Search among crystals of space group Cm for a wanted bulk modulus

The task was to find which of 11 crystals of space group Cm had a bulk modulus of 151.65 GPa, within 3.00 GPa. The bulk modulus was calculated with PET-MAD-S 1.6 in UPET for one candidate at a time.

For each candidate, the mean nearest-neighbour distance was available from previous calculations. These values are listed here.

| candidate | mean nearest-neighbour distance (Å) |
|---|---|
| Si5GePbC5 | 1.959 |
| Ca2Mg4As3N | 2.480 |
| AlGa2Cd3Sb3Te3 | 2.709 |
| Si2Ge | 2.368 |
| Ga6Sb3As2P | 2.480 |
| Mg2Zn2TeSe3 | 2.514 |
| AlGaIn3P5 | 2.431 |
| Al2AsP | 2.396 |
| Ga5InSb6 | 2.669 |
| Si9GeC4 | 1.946 |
| Hg4TeS3 | 2.591 |

Previous results for crystals of space group Cm pointed to a lower bulk modulus in those with a larger mean nearest-neighbour distance, and this served as the guide for the search. The search began with AlGa2Cd3Sb3Te3. Its bulk modulus was calculated as 41.98 GPa. The result was below the target, and we moved to a smaller mean nearest-neighbour distance with Si5GePbC5 (1.959 Å), which gave 153.60 GPa. This was the crystal we had been looking for, and the search ended there.